**A target band gap among crystals that contain zirconium**

Among 9 crystals that contain zirconium, a crystal with a band gap of 5.4 eV within 0.1 eV is sought. The band gap is calculated for one candidate at a time, with HSE06+D3(BJ) in VASP. The calculations were performed on structures relaxed in advance with r2SCAN+D3(BJ). Values of mean atomic mass, already known, are tabulated for the candidates below.

\begin{tabular}{lr}
\hline
candidate & mean atomic mass (u) \\
\hline
ZrSe2 (R-3m) & 83.06 \\
ZrSe2 (CdI2 type) & 83.06 \\
ZrHfTaS6 (Cm) & 71.45 \\
ZrSeS (P3m1) & 67.42 \\
ZrTe3 (P2\_1/m) & 118.51 \\
ZrHfTi2Te8 (P2/m) & 115.52 \\
Zr2TeSeS2 (Pm) & 75.52 \\
ZrO2 (R-3m) & 41.07 \\
Zr3SnS8 (Cm) & 54.07 \\
\hline
\end{tabular}

Among crystals that contain zirconium, a higher mean atomic mass has mostly gone with a smaller band gap in earlier results. The choice of candidate is guided by this.

For Zr3SnS8, the first candidate, a band gap of 0.9 eV is obtained.

As the last value lies below the target, ZrO2, with a lower mean atomic mass of 41.07 u, follows. It yields 5.5 eV.

This is the crystal that was looked for. The search is concluded after two runs.